Among 10 crystals of space group P3m1 that contain nitrogen, which one has an effective electron mass of 0.27 mₑ, within 0.01 mₑ? LAK calculations in VASP 6.6.1 are run for one candidate at a time. Known minimum direct gap, taken from earlier calculations, per candidate:

```
candidate  minimum direct gap (eV)
GaB2PN2                        1.7
AlIn3N4                        0.8
ScIn3N4                        1.0
YScGaN3                        2.4
InAlN2                         1.6
GaBPN                          1.0
AlB2PN2                        2.0
ScInN2                         2.0
MgGeN2                         0.8
AlGaInN3                       1.4
```

For crystals of space group P3m1 that contain nitrogen, minimum direct gap and effective electron mass mostly rise together: a larger minimum direct gap, a larger effective electron mass. This guides which candidate comes next.

The search starts with AlIn3N4. The result is 0.11 mₑ.

That is too low. So the next candidate has a larger minimum direct gap: GaB2PN2, with 1.7 eV. It gives 0.44 mₑ.

The result is above the target. ScIn3N4 has a smaller minimum direct gap (1.0 eV) and is tried next. It gives 0.15 mₑ.

Linear estimate: a minimum direct gap of about 1.3 eV. Nearest remaining candidate: AlGaInN3, with 1.4 eV. Result: 0.18 mₑ.

This is too low. The next candidate is InAlN2, whose minimum direct gap is larger, at 1.6 eV. It gives 0.19 mₑ.

Status: no match. Expected minimum direct gap range: 1.6 eV to 1.7 eV, from the results so far and the search rule. Untried candidates in this range: none. Closest result: InAlN2, with 0.19 mₑ.